This page tracks a search among 16 crystals that contain germanium. The goal is an effective electron mass of 0.12 mₑ, give or take 0.03 mₑ. Candidates are calculated one by one with PBEsol in GPAW. Earlier calculations cover the minimum direct gap of each candidate. The values are collected in this table.

| candidate | structure | minimum direct gap (eV) |
|---|---|---|
| GeSnCO | R3m | 1.5 |
| HfGeO4 | P-42_1m | 2.4 |
| CsGeI2F | P4/mmm | 0.5 |
| Ge2SeSO6 | Pm | 2.7 |
| SiGe5N8 | R-3m | 2.1 |
| MgHgGeSnO6 | R3 | 1.4 |
| SiGeP2O | P2_1 | 1.1 |
| ZrTi2GeO8 | I-4m2 | 1.8 |
| GeSnN2 | Ima2 | 1.4 |
| Si2GeSnO8 | Imm2 | 2.6 |
| Ba3GeTe4 | Pm-3m | 1.0 |
| Rb4GeS4 | P-43m | 2.2 |
| HfNiGe | half-Heusler | 1.2 |
| Ge2SnN4 | Pm | 1.1 |
| CsGeI2Cl | Pmmm | 1.9 |
| NaYGe2O6 | P4/mmm | 1.9 |

Earlier results for crystals that contain germanium show a trend. Those with a larger minimum direct gap mostly have a larger effective electron mass. We use this to guide the choice.

The first candidate is Ge2SnN4. Its effective electron mass comes out as 0.19 mₑ.

This is too high. So we pick a crystal with a smaller minimum direct gap: Ba3GeTe4, at 1.0 eV. It gives 0.15 mₑ.

The result is close enough to the target. So this crystal is the one we wanted.